### A wanted density sought among crystals of two elements

Which of 13 crystals of two elements has a density of 6.87 g/cm³, within 0.40 g/cm³, is determined with r2SCAN in VASP 6.6.1, the density being calculated for one candidate at a time. For every candidate, the mean atomic mass is already available, as listed below.

| candidate | mean atomic mass (u) |
|---|---|
| NbCd3 (Cu3Au type) | 108 |
| Si11C (Pmm2) | 27 |
| SnPb (I-4m2) | 163 |
| NiP2 (Pa-3) | 40 |
| LiCu5 (P6/mmm) | 54 |
| AlRu (NiAs type) | 64 |
| AlRe2 (I4/mmm) | 133 |
| Cu5Sn (R32) | 73 |
| Si5Sn (P-6m2) | 43 |
| KN2 (I4/mmm) | 22 |
| SnBi (NiAs type) | 164 |
| TiIr (Pmma) | 120 |
| Al2Ru (Pnma) | 52 |

Among crystals of two elements, a higher density is mostly seen where the mean atomic mass is higher, according to earlier results. This guides the selection.

A density of 9.11 g/cm³ is obtained for the first candidate, NbCd3. The value lies above the target. The next candidate, Cu5Sn, has a lower mean atomic mass (73 u) and yields 9.17 g/cm³. For Cu5Sn, the value departs from the target against expectation. Evidently more than the mean atomic mass matters, and further candidates are calculated. As the value is too high, Si5Sn is calculated next, its mean atomic mass being lower at 43 u. The result is 3.22 g/cm³. A straight line through the last two results places the target at a mean atomic mass of about 61 u. Of the remaining candidates, AlRu comes nearest (64 u) and gives 7.67 g/cm³. From a linear estimate through the last two results, the target corresponds to a mean atomic mass of about 60 u. The closest remaining candidate is LiCu5, with 54 u, which yields 6.66 g/cm³. The crystal sought is thus found after five runs.